This run series determines the biaxial strain in the (010) plane at which the Fermi velocity of FeNiPdPt (Pmmm) reaches 2.991 ×10⁵ m/s, within 0.010 ×10⁵ m/s. Each run is a PBEsol calculation in VASP. Calculations are restricted to the settings -4.5, -3, -1.5 and 0 %.

The first run is at -3 %. It gives 3.060 ×10⁵ m/s.

The target is lower than this result. A second point is needed to find the direction. At -1.5 %, the value is 3.151 ×10⁵ m/s.

The linear estimate through the two latest points is -4.1 %. Rounded to an available setting, this is -4.5 %. The calculation there gives 2.992 ×10⁵ m/s.

The result matches the target of 2.991 ×10⁵ m/s within the tolerance. No further runs are needed.